Using VASP with G0W0@PBE, I determine at which biaxial strain in the (001) plane the minimum direct gap of GeSnO4 (Cmmm) is 2.96 eV, to within 0.03 eV. I took the crystal structures from a previous relaxation with PBEsol. My calculations are restricted to the settings -2, -1, 0, +1 and +2 %, so I cannot evaluate any value in between.

My first calculation is at 0 %, with a result of 2.64 eV.

The value is too low, but I do not yet know the direction. At -2 %, I obtain 2.95 eV.

That meets the target of 2.96 eV within the tolerance, and the search ends after two runs.